Finding the biaxial strain in the (110) plane that gives LiAlSi (half-Heusler) a chosen volume per atom

For LiAlSi (half-Heusler), I searched for the biaxial strain in the (110) plane that gives a volume per atom of 16.28 Å³ within 0.05 Å³, using calculations with PBEsol+D3(BJ) in VASP. The settings available to me were -2, -1, 0, +1 and +2 %, and no others.

At 0 %, where I began, the value came out as 16.52 Å³.

The value so far was too high. Since stretching a crystal usually gives it more volume, I moved to -1 %, which gave 16.26 Å³.

Since this lies within the tolerance, I took it as the final result and stopped.

From an interpolation between the runs, 16.28 Å³ itself would be reached at about -0.92 %.